Among 10 bismuth-doped crystals, I wanted to find one with a change in volume per atom of 1.015 %, allowing 0.200 %. Rather than calculating all of them, I computed the change in volume per atom with r2SCAN+D3(BJ)-ATM in the unnamed code for one candidate after another. I begin with the distance to the site's neighbours of the candidates, known from earlier calculations and given in the table below.

| candidate | crystal structure | defect | mean distance to neighbours (Å) |
|---|---|---|---|
| SiC | P6_3mc | Bi-doped, cell of 48 atoms | 2.136 |
| TiO2 | I4_1/amd | Bi-doped, cell of 30 atoms | 2.150 |
| PtTeS | P-3m1 | Bi-doped, cell of 24 atoms | 2.766 |
| CdCu2SnSe4 | I-42m | Bi-doped, cell of 32 atoms | 2.754 |
| As2Te3 | R-3m | Bi-doped, cell of 35 atoms | 2.942 |
| In2Ge2O7 | C2/m | Bi-doped, cell of 33 atoms | 2.080 |
| Ga4CdSb4Se | R3m | Bi-doped, cell of 40 atoms | 2.751 |
| ZrO2 | P2_1/c | Bi-doped, cell of 48 atoms | 2.263 |
| TaMoTeS3 | P3m1 | Bi-doped, cell of 24 atoms | 2.697 |
| Cu2O | Pn-3m | Bi-doped, cell of 24 atoms | 2.334 |

To choose among the candidates, I rely on a trend seen in earlier results for bismuth-doped crystals: where the distance to the site's neighbours is larger, the change in volume per atom is mostly smaller.

The first candidate is Bi-doped ZrO2, with a change in volume per atom of 1.240 %.

Too high. The next choice is therefore Bi-doped Cu2O, with a larger distance to the site's neighbours of 2.334 Å. Its result is 6.074 %.

The result for Bi-doped Cu2O moved away from the target, contrary to the rule of thumb, so the distance to the site's neighbours is evidently not all that matters. I continue the search nonetheless. As the value is too high, I went on to Bi-doped As2Te3, whose distance to the site's neighbours of 2.942 Å is larger. The calculation gives -1.009 %.

The straight line through the previous two points meets the target at a distance to the site's neighbours near 2.768 Å. I chose Bi-doped PtTeS, at 2.766 Å, as the nearest remaining candidate and found 0.727 %.

On a linear estimate, the target corresponds to a distance to the site's neighbours of about 2.737 Å. Among the candidates not yet tried, Bi-doped Ga4CdSb4Se is closest with 2.751 Å. Its result is 1.137 %.

This crystal is the one sought, and five runs were enough to find it.